At what biaxial strain in the (001) plane is the minimum direct gap of ZrAl2O5 (Cmcm) equal to 4.940 eV, within 0.010 eV? rev-vdW-DF2 calculations in CP2K give the answer. All geometries come from an earlier relaxation with r2SCAN. Calculations can be done at 0, +1, +2 and +3 % and at no other setting.

Starting at 0 % gives 4.987 eV.

Starting at the extreme setting left a value that is too high. Every remaining setting lies on one side. The next run uses +1 % and gives 4.946 eV.

This meets the target of 4.940 eV within the tolerance, and the search ends after two runs.